The aim is to find which of 10 crystals that contain silicon has an effective hole mass of 0.39 mₑ, within 0.01 mₑ. The effective hole mass is calculated with MS1 in VASP 6.6.1, one candidate at a time.

Earlier calculations provide the band gap for every candidate. These values are collected in the following table.

| candidate | structure | band gap (eV) |
|---|---|---|
| Sr6Si2SO | C2/m | 1.069 |
| Sr3SiO | Imma | 0.600 |
| Si9Ge | I-4 | 1.135 |
| Be2SiSnAs4 | I-4 | 1.010 |
| Ca6SiSnO2 | Fm-3m | 0.299 |
| Si9C | I-4 | 1.271 |
| SiS2 | I-42d | 3.898 |
| Si9Sn | I-4 | 1.124 |
| Cd2SiGeP4 | I-4 | 1.801 |
| Be2SiSnSb2As2 | P1 | 0.445 |

Earlier results for crystals that contain silicon show that those with a larger band gap mostly have a larger effective hole mass. This trend guides the choice of the next candidate.

1. The first candidate is SiS2, and its effective hole mass comes out as 1.30 mₑ.
2. The value is above the target. The next candidate therefore has a smaller band gap: Si9C, at 1.271 eV, gives 0.39 mₑ.

Si9C meets the target of 0.39 mₑ with 0.39 mₑ, after two runs.